## The biaxial strain in the (0001) plane required for a chosen band gap in Al3In2N5 (R3m)

The task is to find the biaxial strain in the (0001) plane that puts the band gap of Al3In2N5 (R3m) at 1.00 eV, with a tolerance of 0.01 eV. We calculate with PBEsol, using VASP 6.6.1. The available settings are -1, 0, +1 and +2 %. There are no runs at any other setting.

We start at 0 %. That gives 0.94 eV. That is too low, and one run does not tell us which way to go. So a second run at +1 %: it gives 0.98 eV.

That moved toward the target without reaching it. The next run, further on at +2 %, gives 1.00 eV. Inside the tolerance. The search finishes after three runs.